The lattice parameter c of SiC (wurtzite) as a function of share of C replaced by Ge

The aim is the share of C replaced by Ge that brings the lattice parameter c of SiC (wurtzite) to 6.0086 Å within 0.0600 Å. The calculations use HSE06 in VASP. Calculations are available only at 0, 33.3, 66.7, 83.3 and 100 %.

At 83.3 %, the first calculation yields 6.2001 Å. With the value too high and only one point available, the direction is unclear. A second run at 100 % gives 6.4506 Å. The linear estimate from the last two runs places the target near 71 %. We run at 66.7 %, the closest available setting, and obtain 5.9002 Å. The search ends unsuccessfully: 66.7 % and 83.3 % are neighbours whose results enclose 6.0086 Å, yet both miss the tolerance. Interpolating linearly gives about 73 %. Of the two, 66.7 % is closer, at 5.9002 Å.